The task is to find, among 13 films with (110) faces, a crystal whose minimum direct gap is 3.6 eV to within 0.2 eV. Each candidate is calculated in turn with PBEsol, using Quantum ESPRESSO. From earlier calculations we know the mean nearest-neighbour distance of each candidate, and these values are collected in the table that follows.

| candidate | crystal structure | film | mean nearest-neighbour distance (Å) |
|---|---|---|---|
| Pb5TeS4(110) | I4/m | 6.7 Å | 2.736 |
| BeTe(110) | zinc blende | 11.9 Å | 2.396 |
| Al2AsP(110) | Pmn2_1 | 13.6 Å | 2.363 |
| Mg2P2O7(110) | C2/m | 15.0 Å | 1.626 |
| InAlN2(110) | P4/mmm | 8.8 Å | 2.095 |
| Hg2SeS(110) | – | 9 Å, S at the surface | 2.522 |
| ScPO4(110) | I4_1/amd | 9.3 Å | 1.644 |
| CsKSiF6(110) | F-43m | 12.1 Å | 1.958 |
| RbAuO(110) | I4/mmm | 14.0 Å | 2.278 |
| GaP(110) | zinc blende | 5.8 Å | 2.336 |
| ZrHfO4(110) | I4_1/a | 7.1 Å | 2.008 |
| YScInN3(110) | I4mm | 9.4 Å | 2.233 |
| TiS2(110) | I-42d | 7.6 Å | 2.250 |

We can guide the search with a trend seen in earlier results for films with (110) faces: where the mean nearest-neighbour distance is larger, the minimum direct gap is mostly smaller.

As a first candidate we take YScInN3(110), which gives 0.9 eV. Since we are below the target, the next candidate should have a smaller mean nearest-neighbour distance. We choose ScPO4(110), whose mean nearest-neighbour distance is 1.644 Å, and get 4.3 eV. Because the value is above the target, we look for a larger mean nearest-neighbour distance and take CsKSiF6(110) (1.958 Å). Its result is 6.7 eV. The result for CsKSiF6(110) moved away from the target, against the rule of thumb, so the mean nearest-neighbour distance is not all that counts. We continue the search. Since we are above the target, the next candidate should have a larger mean nearest-neighbour distance. We choose InAlN2(110), whose mean nearest-neighbour distance is 2.095 Å, and get 1.7 eV. A straight line through the last two results puts the target at a mean nearest-neighbour distance of about 2.043 Å. Nearest remaining: ZrHfO4(110) (2.008 Å), which gives 3.6 eV. This matches the target of 3.6 eV, so the search stops after five runs.